The aim is to find, among 15 crystals of three elements, a crystal whose volume per atom is 17.151 Å³ within 0.900 Å³. Each candidate is calculated in turn with PET-OMAD-S in UPET 0.3.1. The table gives the mean atomic mass, already known, for every candidate.

\begin{tabular}{lrr}
\hline
candidate & structure & mean atomic mass (u) \\
\hline
GaIn2Sb3 & P3m1 & 111 \\
TlCuTe2 & I-42d & 131 \\
Sc4Al3N7 & C2/m & 26 \\
K2Ba3Sr3 & R3m & 94 \\
Hf2Nb4C3 & C2/m & 85 \\
VRuN & P4/nmm & 55 \\
AlSbN2 & R-3m & 44 \\
InP2N3 & Cm & 36 \\
Y3ZnAg2 & P-3m1 & 91 \\
Sc4Cu3Ag & Im-3m & 60 \\
Pd3Pt5Si8 & Pm & 95 \\
CsAu4Se3 & P4/mmm & 145 \\
MgZn5O6 & P-4m2 & 37 \\
Ti3WN4 & P-3m1 & 48 \\
MgWO4 & P2/c & 45 \\
\hline
\end{tabular}

Earlier results for crystals of three elements show that those with a higher mean atomic mass mostly have a larger volume per atom, and this guides the choice. The search starts with Sc4Al3N7, which gives 9.970 Å³. The value falls short, so the next candidate has a higher mean atomic mass: MgWO4 (45 u), giving 10.964 Å³. That lies below the target. Choosing a higher mean atomic mass leads to Sc4Cu3Ag, at 60 u, which gives 17.290 Å³. Its result matches the target of 17.151 Å³ within the tolerance, and the search stops after three runs.